For PdPt3Si4 (Pm), the strain along [100] under uniaxial stress giving a density of 11.258 g/cm³, within 0.005 g/cm³, was sought. The runs used PET-OMAD-S in UPET 0.3.1. Runs were available for -1.5, -0.75, 0, +0.75 and +1.5 %, and only for these.

The first run, at 0 %, gave 11.283 g/cm³.

The result up to this point was too high, and stretching a crystal usually lowers its density. The search accordingly moved to +1.5 %, where the value was 11.236 g/cm³.

The straight line through the last two points crossed the target at about +0.80 %. At +0.75 %, the nearest setting, the result was 11.259 g/cm³.

The result lay within the tolerance of the target, so no further runs were made.